Which of these 12 crystals that contain indium reaches an effective hole mass of 0.468 mₑ, within 0.020 mₑ? We find out by running LDA in SIESTA 5.4.2 on one candidate after another. Before these calculations, the crystal structures were relaxed with a different method, r2SCAN.

We start from known values. Earlier calculations give the following band gaps:

```
candidate,structure,band gap (eV)
Ba2YInSe5,Cmc2_1,1.071
Y2Sc4AlIn3N10,C2,1.147
Y2ScInN4,Cmme,0.674
Al2In3P5,R3m,1.140
ScAl2In3N6,C2,1.708
InAlN2,Pna2_1,1.754
AlInP2,R3m,1.168
Ga4In4As3P5,Amm2,0.446
GaInP2,Amm2,0.906
NaInSe2,I-42d,1.329
InHO2,Pmn2_1,1.843
AlGaInP3,P6_3mc,0.919
```

Earlier results give a guide for crystals that contain indium: when the band gap is larger, the effective hole mass is mostly larger as well.

Starting with AlInP2, we get 0.249 mₑ. Since the result is below the target, we pick ScAl2In3N6, with a larger band gap of 1.708 eV. Result: 0.589 mₑ. That is too high, so next we take a crystal with a smaller band gap: NaInSe2, whose band gap is 1.329 eV. It gives 0.457 mₑ. That matches 0.468 mₑ within the tolerance, so this crystal is our answer.